At what biaxial strain in the (0001) plane does the mean nearest-neighbour distance of Ti3Ga (P6_3/mmc) reach 2.7508 Å, to within 0.0030 Å? Calculations with PBEsol in the unnamed plane-wave code answer the question. The choice is limited, as the calculations can be carried out only at -1.5, -0.75, 0, +0.75 and +1.5 %.

The first run, at 0 %, gives 2.7598 Å.
At this point the value is too high. It is well established that stretching a crystal usually moves its atoms apart, so -1.5 % is the sensible next step. It gives 2.7237 Å.
The runs at -1.5 % and 0 % fall either side of the target, so -0.75 %, lying between them, comes next. The result is 2.7438 Å.
No setting meets the target of 2.7508 Å. It lies between the values for the adjacent settings -0.75 % and 0 %, and both fall outside the tolerance. -0.75 % comes closest, with 2.7438 Å. A simple linear interpolation puts the crossing point at around -0.42 %.